The density of B2PN (P-4m2) depends on the biaxial strain in the (001) plane. Which biaxial strain in the (001) plane gives 3.23 g/cm³, within 0.01 g/cm³? PET-OMat-S calculations in UPET are used to find out. Runs are available only at -2.4, -1.6, -0.8 and 0 %.

The search starts at 0 %. The result is 3.15 g/cm³.

The value is too low, and stretching a crystal usually lowers its density. So -0.8 % comes next. It gives 3.19 g/cm³.

A straight line through the last two runs reaches the target at about -1.60 %. The nearest setting available is -1.6 %. It gives 3.23 g/cm³.

This is within the tolerance. The search ends.